# Search among crystals that contain indium for a given band gap

Target: a band gap of 0.32 eV, within 0.06 eV, among 11 crystals that contain indium. Candidates are run one by one with r2SCAN in the unnamed code. The structures used here were relaxed with PBE in advance. The candidates and their known mean atomic masses:

| candidate | structure | mean atomic mass (u) |
|---|---|---|
| AlGaIn5N7 | R3m | 55 |
| InGaZnO4 | R3m | 45 |
| TiNbInC | P-6m2 | 67 |
| YIn2BN4 | I4/mmm | 48 |
| AlIn6BP6N2 | Imm2 | 59 |
| In4AuPt | R-3m | 142 |
| KInF4 | I-4m2 | 38 |
| YGaIn2Sb4 | Pmm2 | 109 |
| YGaIn2N4 | Pmm2 | 56 |
| InAu7O4 | C2/m | 130 |
| Ga5InAs3P3 | P31m | 65 |

The choice is guided by earlier results for crystals that contain indium: where the mean atomic mass is higher, the band gap is mostly smaller.

The search starts with InGaZnO4, which gives 1.58 eV. Too high, so next is TiNbInC, with its higher mean atomic mass (67 u). It comes out at 0.00 eV. Joining the last two results by a straight line points to a mean atomic mass of about 63 u. Among the rest, Ga5InAs3P3, at 65 u, is closest. Its result is 0.79 eV. No match found. The expected mean atomic mass runs from 65 u to 67 u, based on the results so far and the search rule. No untried candidate lies in this interval. The nearest result was that of TiNbInC, at 0.00 eV.